Among 9 crystals of three elements, we look for one with a volume per atom of 12.880 Å³ within 0.700 Å³. The volume per atom is calculated for one candidate at a time with SCAN in VASP. The candidates and their known mean atomic masses are listed below.

```
candidate  structure  mean atomic mass (u)
MnCoNi6         R-3m                  58.3
GeSn2N4       P2_1/m                  52.3
ZrGeO4         I-4m2                  38.0
Al2InAs3       I-4m2                  65.6
LaTeCl        P4/nmm                 100.7
ScBN2          P-4m2                  20.9
La2PdO4       I4/mmm                  64.0
SiTeH2        P4/mmm                  39.4
Cs3RbCl4       Im-3m                  78.2
```

Earlier results for crystals of three elements show that those with a higher mean atomic mass mostly have a larger volume per atom. This guides the choice among the candidates.

Candidate 1 is SiTeH2. Its volume per atom is 15.425 Å³. Too high a result calls for a lower mean atomic mass. The candidate ZrGeO4, at 38.0 u, gives 12.449 Å³. The crystal therefore meets the target. No further candidates were examined.